# Screening crystals that contain tungsten for a wanted formation energy

Using PBEsol in SIESTA, we calculate the formation energy of 11 crystals that contain tungsten one by one until one comes within 0.06 eV/atom of -2.24 eV/atom. The table below gives the mean atomic mass of each candidate, which is known beforehand.

| candidate | structure | mean atomic mass (u) |
|---|---|---|
| VCrWO6 | P-42_1m | 42.53 |
| WMo3Si8 | Immm | 58.03 |
| AlW3MoS8 | R3m | 71.61 |
| W2MoSi5Ge | C2 | 75.19 |
| Zr2TiWSi4 | Pmm2 | 65.81 |
| AlCo2W | P4/mmm | 82.17 |
| Zr2HfWCl12 | R-3m | 60.64 |
| Nb4WC2N3 | P-6m2 | 62.15 |
| Nb4W3 | R3m | 131.88 |
| Al4CuW | Cmme | 59.22 |
| NbWMo2 | C2/m | 117.16 |

Earlier results for crystals that contain tungsten show that those with a higher mean atomic mass mostly have a higher formation energy. We use that to pick the next candidate.

The first candidate, AlW3MoS8, gives -0.98 eV/atom.

The result is above the target, so we move to a lower mean atomic mass and try VCrWO6, at 42.53 u. It gives -2.27 eV/atom.

So this crystal matches within the tolerance, and the search stops here.